**Search for the shear strain between [100] and [001] that gives Al2NiRu (P4/mmm) the wanted mean nearest-neighbour distance**

Using CP2K with PBEsol, a series of runs for Al2NiRu (P4/mmm) was made to locate the shear strain between [100] and [001] that gives a mean nearest-neighbour distance of 2.5047 Å to within 0.0030 Å. Runs are restricted to 0, +1.5, +3 and +4.5 %.

A value of 2.5421 Å is obtained in the first run, at 0 %. Here the opening run sat at a limit of the range and came out too high. The search therefore turns to the remaining side, where +3 % gives 2.5136 Å. Joining the last two runs by a straight line gives an estimate of about +3.9 %, and the closest setting that can be used, +4.5 %, gives 2.4995 Å. Although 2.5047 Å falls between the results for the neighbouring settings +3 % and +4.5 %, neither comes within the tolerance. Of the two, +4.5 % is closer, giving 2.4995 Å. Interpolating linearly between them places the target at about +3.9 %.

All runs described above are listed below in the order in which they were made.

| strain (%) | mean nearest-neighbour distance (Å) |
|---|---|
| 0 | 2.5421 |
| 3 | 2.5136 |
| 4.5 | 2.4995 |